The search concerns ZrSiC2 (P3m1) and asks which biaxial strain in the (0001) plane brings its volume per atom to 13.030 Å³, within 0.030 Å³. The answer is obtained from MACE-MPA-0 calculations in MACE. Calculations are available only at -4.5, -3, -1.5 and 0 %.

Starting at -4.5 %, the calculation gives 12.854 Å³.

Because stretching a crystal usually gives it more volume, a value that is too low points to -3 % as the next setting. This run gives 13.031 Å³. The value is thus close enough to the target of 13.030 Å³, and the search concludes.